Among 12 crystals that contain aluminium, one with a bulk modulus of 170.79 GPa within 5.00 GPa is sought. Each candidate is calculated separately using PBEsol in VASP 6.6.1.

From earlier calculations, the formation energy of each candidate is known. The values are given in the following table.

<table>
<tr><th>candidate</th><th>formation energy (eV/atom)</th></tr>
<tr><td>Al3Sb2P (I-4m2)</td><td>-0.2066</td></tr>
<tr><td>Al3GaSb3As (Amm2)</td><td>-0.1466</td></tr>
<tr><td>Al2Au (CdI2 type)</td><td>-0.2410</td></tr>
<tr><td>AlAgO2 (I-42d)</td><td>-1.9208</td></tr>
<tr><td>GaAlSb2 (P2/m)</td><td>0.0026</td></tr>
<tr><td>AlGaPN (Pmn2_1)</td><td>-0.4743</td></tr>
<tr><td>Al2GaIn2Sb5 (R3m)</td><td>-0.0777</td></tr>
<tr><td>Y3AlN4 (Cmmm)</td><td>-1.5439</td></tr>
<tr><td>AlB3As2P2 (Cm)</td><td>-0.0895</td></tr>
<tr><td>GaAlAs2 (Pmc2_1)</td><td>-0.3617</td></tr>
<tr><td>LaAlInN3 (P3m1)</td><td>-0.6274</td></tr>
<tr><td>GaAlAs2 (Cm)</td><td>-0.3637</td></tr>
</table>

The choice was guided by earlier results for crystals that contain aluminium, in which a higher formation energy mostly comes with a lower bulk modulus. LaAlInN3 is calculated first. Its bulk modulus is 163.47 GPa. The result is too low, so a crystal with a lower formation energy is chosen next: Y3AlN4, with -1.5439 eV/atom. It gives 172.44 GPa. The search ends here, as this crystal fits the target. In total, two runs were made.